This section follows a search for the pressure at which the Fermi velocity of Ir (fcc) equals 8.523 ×10⁵ m/s within 0.020 ×10⁵ m/s, using r2SCAN in GPAW. The calculations can only be run at the following settings: 0, 4, 8 and 12 GPa.

At 0 GPa, the starting point, the result is 8.267 ×10⁵ m/s. Since the first run, made at the end of the range, gave a value that was too low, every setting that could raise it lies on the same side. We take 4 GPa next and find 8.391 ×10⁵ m/s. The linear estimate from the last two runs is about 8.3 GPa. The nearest available setting is 8 GPa, and there the value is 8.511 ×10⁵ m/s. This result is close enough to the target of 8.523 ×10⁵ m/s, and the search stops after three runs.